### Which share of S replaced by Te gives Sn2SeS3 (Cm) the wanted formation energy

The question is at which share of S replaced by Te the formation energy of Sn2SeS3 (Cm) reaches -0.2464 eV/atom, within 0.0200 eV/atom. I answered it with PBE+D3(BJ) calculations in GPAW 26.7.0. Settings other than 0, 33.3, 66.7 and 100 % cannot be run.

I started at 33.3 %, which gives -0.3702 eV/atom. The value lies below the target. To learn which way to go, a second run was made at 100 %, giving -0.1851 eV/atom.

From a straight line through the last two points, the target falls at about 78 %. At 66.7 %, the nearest setting, the result is -0.2506 eV/atom. That is close enough to -0.2464 eV/atom, so no further runs are needed.

Below is each run mentioned so far, in the sequence in which it was carried out.

| share replaced (%) | formation energy (eV/atom) |
|---|---|
| 33.3 | -0.3702 |
| 100 | -0.1851 |
| 66.7 | -0.2506 |